### Candidate search for a specified change in volume per atom among point defects in crystals that contain oxygen

Among 8 point defects in crystals that contain oxygen, a crystal with a change in volume per atom of 3.81 %, within 0.10 %, was sought. Candidates were calculated one after another using r2SCAN in the unnamed plane-wave code. The following values of distance to the site's neighbours, one per candidate, came from earlier calculations.

| candidate | crystal structure | defect | mean distance to neighbours (Å) |
|---|---|---|---|
| YAlO3 | Pnma | Zn-doped, cell of 40 atoms | 2.013 |
| La3GaO | Pm-3m | S-doped, cell of 35 atoms | 2.697 |
| Ba2TiNbO6 | P4/mmm | N-doped, cell of 30 atoms | 1.907 |
| Nb2O5 | Pbam | W-doped, cell of 28 atoms | 1.869 |
| SrSiO3 | C2/c | Sb-doped, cell of 30 atoms | 1.961 |
| BaWO4 | I4_1/a | Cs-doped, cell of 24 atoms | 2.954 |
| MgZn6CdO8 | Cm | P-doped, cell of 32 atoms | 2.356 |
| HfO2 | P2_1/c | 25% Cd | 2.296 |

In earlier results for point defects in crystals that contain oxygen, a larger change in volume per atom was mostly found where the distance to the site's neighbours was larger. This trend guided the search. The search began with N-doped Ba2TiNbO6, whose change in volume per atom came out as 0.64 %. Since the last result fell short of the target, S-doped La3GaO was tried next, as its distance to the site's neighbours of 2.697 Å was larger. It gave 3.78 %. This crystal was within the tolerance of the target, and the search ended after two runs.